The task is to find the biaxial strain in the (001) plane that brings the density of Zr2HfTiO8 (P-1) to 6.06 g/cm³, within 0.02 g/cm³, with PBEsol calculations in VASP. Runs could be performed at -3, -1.5, 0, +1.5 and +3 % and at no other settings.

Starting at +3 %, the result is 5.97 g/cm³. The result is too low, and because stretching a crystal usually lowers its density, the search moves to 0 %, where the value is 6.18 g/cm³. By a linear estimate from the last two runs, the target lies at about +1.7 %. The nearest setting, +1.5 %, yields 6.07 g/cm³. This falls within the tolerance, which concludes the search.